Calculations with LDA, run in SIESTA 5.4.2, are used here to find the share of Al replaced by Zn that brings the lattice parameter c of ZrAl3 (I4/mmm) to 17.037 Å within 0.010 Å. The search is confined to 0, 3.33, 8.33 and 16.67 %, as these are the only settings at which runs can be made.

Starting at 8.33 %, the calculation gives 16.988 Å. The value is below the target. With a single point the direction is unclear, so the next run is at 0 %, giving 17.069 Å. Going by a straight line through the last two runs, the target should be near 3.3 %. The nearest setting, 3.33 %, produces 17.039 Å. Close enough: the search is complete.

For reference, the following table collects each run from the account above, in the order it was done.

| share replaced (%) | c (Å) |
|---|---|
| 8.33 | 16.988 |
| 0 | 17.069 |
| 3.33 | 17.039 |